At which biaxial strain in the (10-10) plane does the minimum direct gap of Zn5CdSeS5 (P3m1) come to 1.32 eV, within 0.01 eV? I answered this with calculations using PBEsol+D3(BJ) in SIESTA. I took the geometries from a prior relaxation with PBE. Only -1.6, -0.8, 0, +0.8 and +1.6 % can be used as settings.

A first run at +1.6 % results in 1.10 eV. The value from the first run, taken at an end of the range, was too low. The settings left to try all lie on the same side of it. Of these, +0.8 % is next, with a result of 1.19 eV. A linear estimate from the last two points gives about −0.36 %, so I chose the nearest available setting, 0 %. This yields 1.29 eV. That moved the result toward the target without reaching it, so the next run was further along, at −1.6 %. It yields 1.32 eV. This falls within the tolerance, which ends the search after four runs.